Which of 15 phosphorus-doped crystals has a maximum gap near the Fermi level of 2.03 eV, within 0.09 eV? This was determined by calculating the maximum gap near the Fermi level of one candidate at a time in the unnamed plane-wave code with r2SCAN. For each candidate, change in volume per atom is already known from earlier calculations and is listed here:

| candidate | crystal structure | defect | change in volume (%) |
|---|---|---|---|
| Zn4Cd2Te3S3 | Cm | P-doped, cell of 36 atoms | −2.213 |
| MnCN2 | R-3m | P-doped, cell of 32 atoms | 3.958 |
| Ga2Ag2Te3S | C2 | P-doped, cell of 32 atoms | −2.456 |
| Ga2O3 | C2/m | P-doped, cell of 40 atoms | 2.186 |
| Si10GeC | Cm | P-doped, cell of 36 atoms | −0.564 |
| V2O5 | Pmmn | P-doped, cell of 28 atoms | 4.669 |
| CsBe2BO3F2 | R32 | P-doped, cell of 36 atoms | 4.208 |
| KNaSe | half-Heusler | P-doped, cell of 24 atoms | 0.296 |
| NbAlO4 | C2/m | P-doped, cell of 48 atoms | 2.490 |
| PtSn3SeS7 | R3m | P-doped, cell of 48 atoms | 0.184 |
| Sr2Hf3O8 | C2/m | P-doped, cell of 26 atoms | 3.499 |
| RbLaS2 | R-3m | P-doped, cell of 28 atoms | 0.691 |
| MgZnSe2 | R-3m | P-doped, cell of 52 atoms | −0.294 |
| AlN | zinc blende | P-doped, cell of 54 atoms | 2.882 |
| Si12Ge3Sn | Cm | P-doped, cell of 48 atoms | −0.563 |

For phosphorus-doped crystals, earlier results show that a larger change in volume per atom mostly goes with a larger maximum gap near the Fermi level. This was used to guide the choice. For P-doped NbAlO4, taken as the first candidate, 1.36 eV is obtained. To bring the result up, P-doped CsBe2BO3F2 was tried, having a larger change in volume per atom of 4.208 %. It gives 2.60 eV. The linear estimate based on the last two points gives a change in volume per atom of about 3.418 %. Among the candidates not yet calculated, P-doped Sr2Hf3O8 is closest at 3.499 %. It gives 2.09 eV. This is therefore the crystal that was being looked for, with the target of 2.03 eV met within tolerance.